Search for the biaxial strain in the (10-10) plane that yields a target strain normal to the plane in WMoN2 (P3m1)

For WMoN2 (P3m1), the biaxial strain in the (10-10) plane yielding a strain normal to the plane of −2.511 % to within 0.300 % is sought. revPBE calculations with SIESTA 5.4.2 are used for this purpose. The accessible settings were limited to -2, -1, +1 and +2 %, and no intermediate values were considered.

The first run, at −1 %, gives 1.484 %.

The value obtained so far was too high. Since a crystal that is stretched in a plane usually gets thinner across it, the search was moved to +2 %, where −2.304 % was obtained. The result falls within the tolerance, and the search was terminated at this point.